For Co4Pd3 (C2/m), the share of Pd replaced by Cu is to be found at which the lattice parameter c equals 6.4389 Å within 0.0020 Å. Runs are made with EAM in LAMMPS. Calculations are available only at the settings 0, 6.67, 11.11 and 16.67 %.

Starting at 6.67 %, the calculation yields 6.4424 Å.

Too high a value is obtained, and with one run alone the direction cannot be judged. A second run at 11.11 % gives 6.4330 Å. Between the neighbouring settings 6.67 % and 11.11 % no further setting is available, and the target of 6.4389 Å falls between their results. Neither result is within the tolerance. The best approximation is 6.4424 Å, obtained at 6.67 %. By interpolation along a straight line, the target would be reached at about 8.3 %.